## Tuning the lattice parameter a of TiSi2C3 (P3m1) by pressure

The lattice parameter a of TiSi2C3 (P3m1) is to be brought to 2.708 Å, within 0.005 Å, by choosing the pressure. The calculations use Quantum ESPRESSO 7.5 with PBEsol. Calculations can be done at 0, 5, 10, 15 and 20 GPa and at no other setting.

The first run, at 0 GPa, gives 2.812 Å. It is known that pressure usually shortens the lattice parameters. With the current value too high, the search continues at 10 GPa, which yields 2.758 Å. A linear estimate from the last two runs puts the target at about 19.3 GPa. The nearest available setting, 20 GPa, gives 2.710 Å. With this value the target of 2.708 Å is met, and no further run is needed.